Target: a volume per atom of 24.97 Å³ for ZrWSn2Se4S4 (C2/m), within 0.04 Å³. Setting varied: biaxial strain in the (100) plane. Method: MACE-MPA-0 in MACE 0.3.16. Only the settings -0.75, 0, +0.75 and +1.5 % can be used here, so any value in between has to be judged from these runs.

Run 1 is at 0 % and yields 25.21 Å³.

The current value is too high, and stretching a crystal usually gives it more volume. This points to -0.75 % as the next setting. The run gives 24.96 Å³.

That meets the target within the tolerance, which ends the search after two runs.

An interpolation between the runs places an exact 24.97 Å³ at about -0.720 %.